We determine the biaxial strain in the (001) plane for which the minimum optical phonon frequency of ZnSe (zinc blende) comes to 324.75 cm⁻¹, within 0.70 cm⁻¹, by a sequence of calculations with Stillinger-Weber in LAMMPS. At settings other than -3, -1.5, +1.5 and +3 %, no runs could be done.

Starting at -1.5 %, one obtains 339.16 cm⁻¹. The result exceeds the target, and one run alone does not show which way the setting should change. A second run at +3 % gives 325.24 cm⁻¹. At +3 % the value is 325.24 cm⁻¹, which satisfies the target. In all, two runs were required.